At what strain along [100] under uniaxial stress would the mean nearest-neighbour distance of LaYCu2Sb4 (P4mm) reach 2.9126 Å, within 0.0010 Å? Calculations with MACE-MPA-0 in MACE 0.3.16 were used to find out. Only a fixed set of settings was available for the simulations: -2.4, -1.2, 0, +1.2 and +2.4 %.

The first run, at 0 %, gave 2.9232 Å. The value so far was too high. Since stretching a crystal usually moves its atoms apart, the next run used -1.2 %, which gave 2.9128 Å. With that, the target of 2.9126 Å was met, and the search stopped.